At which pressure does the minimum direct gap of ZnGaTlO4 (R3m) reach 0.47 eV, within 0.01 eV? This was determined by WC calculations in SIESTA 5.4.2. Calculations are available only at 0, 1.5, 3 and 4.5 GPa.

The first run, at 0 GPa, gives 0.43 eV. The value from the first run, taken at an end of the range, was too low. Since the search cannot go further in that direction, it proceeds to 1.5 GPa, where the value is 0.46 eV. This result is close enough to the target, within the stated tolerance, and the search ends at this point.